# Finding the strain along [110] under uniaxial stress that gives ZrFe2 (cubic Laves) the wanted mean nearest-neighbour distance

We want to find the strain along [110] under uniaxial stress at which ZrFe2 (cubic Laves) has a mean nearest-neighbour distance of 2.581 Å, within 0.002 Å. The runs are done with PBEsol in GPAW. Keep in mind that calculations are available only at -2.25, -1.5, -0.75 and 0 %, so the answer has to be one of these settings.

The calculation at 0 % comes out at 2.593 Å. So far the result is too high. Recall that stretching a crystal usually moves its atoms apart. Following that, we try -1.5 % next and obtain 2.571 Å. Fitting a straight line to the last two results suggests -0.82 %. Rounding to the nearest available setting, we run -0.75 % and get 2.582 Å. The target is met within the tolerance, and the search is complete.